I search for the strain along [001] under uniaxial stress that brings the volume per atom of CuSbS2 (Pnma) to 21.115 Å³ ± 0.010 Å³, calculating with r2SCAN in the unnamed plane-wave code. Runs are available at -1, -0.5, 0, +0.5 and +1 % and at no other settings.

I start at 0 % and obtain 20.988 Å³. Result so far: too low. It is known that stretching a crystal usually gives it more volume, which points to +0.5 %. That run gives 21.050 Å³. The linear estimate from the last two runs is about +1.02 %. I run the closest setting, +1 %, and get 21.112 Å³. That meets the target: at +1 %, the value is 21.112 Å³, after three runs.